### Finding the share of Mg replaced by Zn that gives MgO (Pm-3n) a target lattice parameter a

The aim is to find the share of Mg replaced by Zn at which MgO (Pm-3n) has a lattice parameter a of 5.6539 Å (tolerance 0.0020 Å). Calculations were run with PBE in VASP. The available settings are limited to 0, 16.7, 66.7, 83.3 and 100 %.

The first run, at 16.7 %, gives 5.6330 Å.

As the result falls short of the target and one run cannot indicate the way to go, a further calculation is done at 66.7 %, with a result of 5.6542 Å. This is within the tolerance of the target, so the search ends here.